One at a time, candidates from 9 cadmium-doped crystals are calculated with r2SCAN in VASP 6.6.1, until one shows a change in volume per atom of 2.16 % within 0.20 %. For each candidate, the distance to the site's neighbours is already known from earlier calculations:

\begin{tabular}{lrrr}
\hline
candidate & crystal structure & defect & mean distance to neighbours (Å) \\
\hline
MgCuP & Pnma & Cd-doped, cell of 24 atoms & 2.60 \\
Au5Sn & R32 & Cd-doped, cell of 24 atoms & 2.94 \\
ZnGeO3 & R-3 & Cd-doped, cell of 40 atoms & 2.15 \\
GaInSbAs & R3m & Cd-doped, cell of 28 atoms & 2.70 \\
In3Ag3Hg2Te8 & P-4 & Cd-doped, cell of 32 atoms & 2.83 \\
CaCuP & P6\_3/mmc & Cd-doped, cell of 24 atoms & 2.47 \\
AlF3 & R-3c & Cd-doped, cell of 32 atoms & 2.10 \\
Li2Mg2BiAs & P-4m2 & Cd-doped, cell of 24 atoms & 3.06 \\
AlInSbAs & P3m1 & Cd-doped, cell of 36 atoms & 2.67 \\
\hline
\end{tabular}

The choice is guided by a trend seen in earlier results for cadmium-doped crystals: those with a larger distance to the site's neighbours mostly show a smaller change in volume per atom.

First, Cd-doped AlF3 is calculated. Its change in volume per atom is 3.30 %.

That is too high, so a crystal with a larger distance to the site's neighbours comes next: Cd-doped ZnGeO3, whose distance to the site's neighbours is 2.15 Å. It gives 2.06 %.

That matches the target of 2.16 %, and the search stops with this crystal.